## Minimum direct gap of films that contain hafnium: screening for a target value

Task: among 9 films that contain hafnium, find one with a minimum direct gap of 2.9 eV ± 0.1 eV. Candidates are calculated one by one with r2SCAN in VASP. For reference, the mean nearest-neighbour distance of each candidate, known from previous calculations, is tabulated here.

```
candidate,crystal structure,film,mean nearest-neighbour distance (Å)
HfTiO4(100),Pmma,3.9 Å,1.90
HfSnO4(110),I4_1md,7.2 Å,2.00
Sc2HfGeO7(010),Cm,13.2 Å,1.88
SrHfSb2(11-20),R-3m,4.2 Å,2.93
HfSi2C3(110),Cmc2_1,9.9 Å,1.89
HfNiSn(110),half-Heusler,4.3 Å,2.46
ZrHfSe4(010),P2_1/m,4.0 Å,2.53
HfSiO4(100),P-42_1m,9.0 Å,1.73
MgHf2O5(001),Cmcm,15.5 Å,1.97
```

Previous results show that, for films that contain hafnium, the mean nearest-neighbour distances and minimum direct gaps mostly move in opposite directions: a larger mean nearest-neighbour distance goes with a smaller minimum direct gap. The choice was made accordingly.

The first candidate is SrHfSb2(11-20). Its minimum direct gap comes out as 1.2 eV. Since the result is too low, HfNiSn(110) follows, its mean nearest-neighbour distance being smaller at 2.46 Å. It gives 0.6 eV. Departure from the rule of thumb at HfNiSn(110): the result moved away from the target. More than the mean nearest-neighbour distance is involved. The search is continued. Since the result is too low, HfTiO4(100) follows, its mean nearest-neighbour distance being smaller at 1.90 Å. It gives 3.4 eV. From a straight line through the latest two points, a mean nearest-neighbour distance of about 2.00 Å is expected. HfSnO4(110) (2.00 Å) is calculated next: 2.9 eV. With this result the search ends, since this crystal is the one being looked for.